Searching sheets that contain bromine for a target energy above the bulk

The runs below search 14 sheets that contain bromine for one with an energy above the bulk of 0.34 J/m², within 0.01 J/m². Candidates are taken in turn, and each is calculated with rVV10 in the unnamed plane-wave code. The following table lists the candidates together with their mean nearest-neighbour distance, which earlier calculations had already provided.

```
candidate           form  mean nearest-neighbour distance (Å)
CrCuBr4         2 layers                               2.5642
InBiI2Br4       3 layers                               2.8338
Ge2BrN      single layer                               2.1999
NbBr2O      single layer                               2.2587
CrCoS2Br2   single layer                               2.3791
YBr         single layer                               2.9393
CoSBr       single layer                               2.3179
GePbI2Br2       3 layers                               2.9873
NiBr2           2 layers                               2.5711
MnNiBr2Cl2  single layer                               2.5183
CrSBr       single layer                               2.4510
CdFeBr4         2 layers                               2.6915
GeSnI2Br2   single layer                               2.9770
MnFePBr     single layer                               2.3463
```

Earlier results for sheets that contain bromine show that those with a larger mean nearest-neighbour distance mostly have a lower energy above the bulk, and this guided the choice of candidates.

The search starts with MnFePBr, whose energy above the bulk comes out at 0.54 J/m². That result is too high, so the next candidate is a crystal with a larger mean nearest-neighbour distance: GePbI2Br2, whose mean nearest-neighbour distance is 2.9873 Å. It gives 0.27 J/m². The last two results, joined by a straight line, point to a mean nearest-neighbour distance of about 2.8211 Å. Since InBiI2Br4 comes nearest among those left, with 2.8338 Å, it is calculated next and gives 0.25 J/m². With InBiI2Br4, the result moved the wrong way despite the rule of thumb, so other factors besides the mean nearest-neighbour distance play a part. The search is continued. To bring the value up, the search turns to MnNiBr2Cl2, which has a smaller mean nearest-neighbour distance of 2.5183 Å. Its result is 0.26 J/m². Being below the target, this calls for a smaller mean nearest-neighbour distance. The next candidate is therefore CrCoS2Br2, whose mean nearest-neighbour distance of 2.3791 Å leads to 0.34 J/m². This crystal is the one that was looked for, and the search stopped here.